At which biaxial strain in the (001) plane does SnSiO4 (Cmmm) reach a band gap of 2.200 eV, within 0.020 eV? We answer this with LDA calculations in ABINIT 10.8.3. Before these calculations, the crystal structures were relaxed with PBEsol. Runs can only be done at -0.75, 0, +0.75 and +1.5 %.

The first run, at 0 %, gives 2.062 eV. Too low so far. To find the right direction, a second run at +0.75 % is made, giving 1.941 eV. A straight line through the last two runs reaches the target at about -0.86 %. The nearest available setting is -0.75 %, which gives 2.190 eV. The target of 2.200 eV is thus met within the tolerance after three runs.